For ZrTi2Pb3O9 (Cmmm), which pressure brings the lattice parameter c to 3.9808 Å, within 0.0030 Å? Each trial is an r2SCAN calculation in the unnamed plane-wave code. The available settings are 0, 2, 4, 6 and 8 GPa. There are no runs at any other setting.

The first calculation, at 0 GPa, yields 4.0323 Å. The value so far is too high. Since pressure usually shortens the lattice parameters, the next setting to try is 4 GPa, on the side that this points to. It gives 4.0051 Å. A linear estimate from the last two runs gives about 7.6 GPa. The closest available setting is 8 GPa, and it gives 3.9798 Å. That is close enough to 3.9808 Å, within the tolerance, so the search ends after three runs.